The question is at which biaxial strain in the (11-20) plane the mean nearest-neighbour distance of Ga2O3 (R-3c) reaches 1.9277 Å, within 0.0008 Å. This can be answered with calculations using GFN1-xTB in tblite. Only the following settings can be run: -1.5, -1, -0.5 and 0 %.

The first calculation is at 0 % and yields 1.9335 Å.

Here it helps to recall that stretching a crystal usually moves its atoms apart. The value is currently too high, so the next run uses -0.5 % and gives 1.9280 Å. So -0.5 % does the job, giving 1.9280 Å. That took two runs altogether.